## Picking a crystal by its density from crystals that contain hafnium

Which of 12 crystals that contain hafnium has a density of 9.157 g/cm³, within 0.300 g/cm³? The density is calculated with PBEsol in GPAW 26.7.0, one candidate at a time.

Already available for every candidate is its mean atomic mass:

```
candidate	structure	mean atomic mass (u)
HfInC2	P2/m	79.33
NaLaHfTiO6	F-43m	48.43
Hf3Ge3N8	Pm	61.82
Hf2NiRu	P4/mmm	129.19
Sr2HfTiO6	P4/mcc	49.76
SrHfMoO6	F-43m	50.89
ScHfCo4	F-43m	76.53
Hf2VRu	P4/mmm	127.25
HfTi2TaO8	Cmmm	48.60
HfTiCN	R3m	63.09
Hf2Te2H3F	Fmmm	79.28
YHf2InO7	C2	61.15
```

Guide for the choice: in earlier results for crystals that contain hafnium, the density was mostly higher where the mean atomic mass was higher. The calculation for Hf3Ge3N8, the first candidate, yields 7.067 g/cm³. Below the target. Next is HfInC2, whose mean atomic mass is higher at 79.33 u, with a result of 10.140 g/cm³. The linear estimate is a mean atomic mass of about 73.73 u. Of the remaining candidates, ScHfCo4 comes closest with 76.53 u, and it gives 9.859 g/cm³. The value exceeds the target, so the next candidate has a lower mean atomic mass. HfTiCN, at 63.09 u, gives 9.695 g/cm³. After four runs, the search ends without a match. The results so far and the search rule place the wanted mean atomic mass between 61.82 u and 63.09 u, but none of the untried candidates falls in that range. The closest result was that of HfTiCN, at 9.695 g/cm³.